Which of 10 crystals of space group Imm2 that contain phosphorus has a maximum zone-centre phonon frequency without LO shift of 337 cm⁻¹, within 5 cm⁻¹? The maximum zone-centre phonon frequency without LO shift is calculated for one candidate at a time with MACE-MPA-0 in MACE. The mean atomic mass of each candidate is already known:

```
candidate   mean atomic mass (u)
TaNb3P4                     72.9
Ga3BiAsP                    87.3
Al3BiAsP                    66.0
TaNbAsP                     94.9
Al3Ga2AsP4                  41.9
Ga3Sb2P                     80.6
Ta3As2P                    120.6
Ga5SbP4                     59.4
In3BiAsP                   109.9
Al3Ga2As4P                  55.1
```

In crystals of space group Imm2 that contain phosphorus, mean atomic mass and maximum zone-centre phonon frequency without LO shift mostly move in opposite directions, according to earlier results. So a higher mean atomic mass points to a lower maximum zone-centre phonon frequency without LO shift. This guides the choice. The search starts with Ga5SbP4. The result is 353 cm⁻¹. The value is too high. So the next pick is Al3BiAsP, whose mean atomic mass is higher, at 66.0 u. It gives 384 cm⁻¹. The result for Al3BiAsP moved away from the target, against the rule of thumb. So the mean atomic mass is not all that counts. The search goes on. To bring the result down, a crystal with a higher mean atomic mass is chosen, namely Ga3BiAsP at 87.3 u, and it yields 322 cm⁻¹. By a straight line through the last two results, the target lies near a mean atomic mass of 82.1 u. Ga3Sb2P comes closest among the rest (80.6 u) and gives 337 cm⁻¹. This crystal matches the target. The search ends after four runs.